The task is to find which of 11 crystals with the fcc structure has an elastic constant C12 of 256 GPa, within 9 GPa. The elastic constant C12 is calculated for one candidate at a time with r2SCAN in VASP.

For each candidate, the mean nearest-neighbour distance is available from earlier work and is summarised here.

```
candidate  mean nearest-neighbour distance (Å)
Rh                                      2.6897
Pb                                      3.5332
La                                      3.7333
Yb                                      3.8114
Mg                                      3.1699
Ga                                      2.9348
Ru                                      2.6796
Tc                                      2.7206
Pm                                      3.6553
Ag                                      2.9031
Pt                                      2.7885
```

Previous results for crystals with the fcc structure point to an opposing tendency, namely that a larger mean nearest-neighbour distance mostly accompanies a lower elastic constant C12. This informs the choice. For Rh, the first candidate, the calculation gave 201 GPa. The value lies below the target. The next calculation was for Ru, which has a smaller mean nearest-neighbour distance (2.6796 Å), and the result was 248 GPa. The result matches the target of 256 GPa, so this is the crystal that was looked for. The search took two runs.